The task was to identify which of 8 crystals that contain cadmium has an effective electron mass of 0.31 mₑ within 0.01 mₑ. The effective electron mass was computed successively for individual candidates with RPBE in SIESTA 5.4.2. Structural relaxation had been carried out beforehand using PBE.

Earlier calculations provide the band gap for all candidates, as summarised below.

```
candidate    structure  band gap (eV)
ZnCdPb6Se8        P2/m            0.6
BeCdHgTe3         P3m1            0.7
Cd5Se4S            R3m            0.8
Mg2Cd2HgSe5       P3m1            0.6
ScInCdO4           R3m            1.3
Mg2ZnCdS4         P3m1            2.2
Cd2HgSeS2         P3m1            0.5
Mg5CdO6           P2/m            2.8
```

For crystals that contain cadmium, earlier results indicate that the effective electron mass is mostly larger where the band gap is larger. The search made use of this relation. For Cd5Se4S, the first candidate, the calculation yields 0.08 mₑ. With the value below the target, the search moved to Mg5CdO6, a crystal with a larger band gap (2.8 eV), which gives 0.31 mₑ. As this value matches the target within the tolerance, the search ends with this crystal, after two runs in total.